Target: density of 4.302 g/cm³, tolerance 0.200 g/cm³. Candidates: 12 crystals that contain indium. Method: SevenNet-l3i5. Program: SevenNet 0.13.0. Calculations are made one candidate at a time. Known values of mean atomic mass for all candidates:

| candidate | structure | mean atomic mass (u) |
|---|---|---|
| In3SbAsP | Pmm2 | 95.35 |
| In2Pb3O5F2 | I4/mmm | 80.77 |
| Al2Ga2InAs5 | Cm | 68.28 |
| In3Sb2As | Imm2 | 110.48 |
| Ga2In2SbP3 | Cm | 72.97 |
| Ga3In5Sb5P3 | Pm | 92.81 |
| Y4AlInN6 | Pmmn | 48.46 |
| Ti3InO6 | R3 | 35.44 |
| InCuAu | Cmcm | 125.11 |
| GaIn2As3 | Imm2 | 87.35 |
| Al2In2As3P | Amm2 | 67.42 |
| Al2InAs3 | P3m1 | 65.59 |

Selection rule, valid for crystals that contain indium: a higher mean atomic mass mostly indicates a higher density, according to earlier results.

The first candidate is Ga2In2SbP3. Its density is 4.721 g/cm³.

The value is too high. Al2Ga2InAs5, with its lower mean atomic mass of 68.28 u, is calculated next and yields 4.561 g/cm³.

Above target. Selecting a lower mean atomic mass: Al2InAs3, mean atomic mass 65.59 u, result 4.252 g/cm³.

This is the crystal that was looked for. No further candidates are examined.